## Looking among crystals of three elements for one with the wanted minimum direct gap

The task is to pick out, from 11 crystals of three elements, a crystal whose minimum direct gap is 2.65 eV within 0.10 eV. Each candidate is calculated in turn with PBEsol, using VASP. Before these calculations, the structures had been relaxed with PBE. The mean atomic mass of each candidate is already known and is listed below.

```
candidate	mean atomic mass (u)
Zr3HfS8 (P1)	59.1
AuBS2 (I-42d)	68.0
KNbO3 (R3m)	36.0
Li3SiC2 (Imm2)	12.2
CuAgCl2 (P3m1)	60.6
Mg6ZnSe7 (R-3m)	54.6
MnGa2O4 (spinel)	36.9
Mg4Sb2O9 (P-3c1)	32.3
Si2GeO6 (C222)	25.0
KPd2O3 (R-3m)	50.0
ZrTiO4 (Pmn2_1)	33.8
```

For crystals of three elements, earlier results suggest that the mean atomic mass and the minimum direct gap mostly move in opposite directions: a higher mean atomic mass tends to mean a smaller minimum direct gap. I chose the candidates with this in mind.

I started with CuAgCl2, which gave 0.23 eV. The result lies below the target. The next candidate was Mg4Sb2O9, with a lower mean atomic mass of 32.3 u, and it gave 2.67 eV. Since that is close enough to 2.65 eV, this crystal is the one the search was meant to find, and the search ends after two runs.